Goal: the biaxial strain in the (110) plane at which the mean nearest-neighbour distance of ErP (rock salt) reaches 2.788 Å, within 0.001 Å. Calculations with PBEsol in VASP answer this. Only the settings 0, +1.2, +2.4 and +3.6 % are available for runs.

Run 1 at 0 % gives 2.777 Å. So far the result is too low, and stretching a crystal usually moves its atoms apart. The search therefore moves to +2.4 %, giving 2.788 Å. This is within tolerance of the target, so the search ends.